**Locating the pressure at which CsBr (CsCl type) attains a prescribed mean nearest-neighbour distance**

This section follows a search for the pressure that gives CsBr (CsCl type) a mean nearest-neighbour distance of 3.46 Å, within 0.01 Å, the mean nearest-neighbour distance being calculated with r2SCAN+D3(BJ) in VASP. At our disposal are runs at the settings 0, 1.5, 3 and 6 GPa and at no others, and it is within this set that the answer has to be found.

A first calculation at 0 GPa yields 3.71 Å. It is known that pressure usually brings the atoms closer together. With the current value too high, this fixes the side on which the search must continue, and the run with 3 GPa returned 3.56 Å. A straight line through the last two runs reaches the target at about 5.0 GPa. The nearest available setting is 6 GPa, which gives 3.46 Å. That is close enough to 3.46 Å, so no further run is needed.